Using SevenNet-0 in SevenNet 0.13.0, I searched for the strain along [100] under uniaxial stress at which the mean nearest-neighbour distance of Ti3Co2Mo (Fmm2) equals 2.499 Å, within a tolerance of 0.001 Å. Runs are possible only at the following settings: 0, +1, +2 and +3 %.

At 0 %, the first calculation gave 2.506 Å. With the extreme setting of the first run giving too high a result, every remaining candidate lay on a single side of it. Of these, +1 % was tried next, and the calculation returned 2.502 Å.

On a straight line through the two latest runs, the target falls at about +1.7 %. The run at +2 %, the closest available, gave 2.499 Å. As this is within the tolerance, no further runs were needed. The search took three runs in total.